The question addressed was at which pressure the band gap of CO2 (Pa-3) attains 17.89 eV, within 0.09 eV. It was answered by Hartree-Fock calculations performed with the unnamed plane-wave code. The calculations were based on structures relaxed in advance with HSE06+D3. Calculations can be performed only at the following settings: 0, 2, 4 and 8 GPa.

Initially, 0 GPa was used, and 16.86 eV was obtained. A value below the target was obtained in the first run, which used a setting at one end of the range. The search is therefore continued on the one remaining side, with 2 GPa. The result is 17.35 eV.

According to a straight line through the last two runs, the target lies at about 4.2 GPa. The closest setting available, 4 GPa, gave 17.67 eV. Although the change was in the right direction, it was insufficient. A run at 8 GPa, further on, yielded 18.13 eV. Between 4 GPa and 8 GPa, which are neighbours among the available settings, the target of 17.89 eV is passed, but neither of their results falls within the tolerance. The result closest to the target is that of 4 GPa, with 17.67 eV. By a straight line between the two results, the target would be reached at about 5.9 GPa.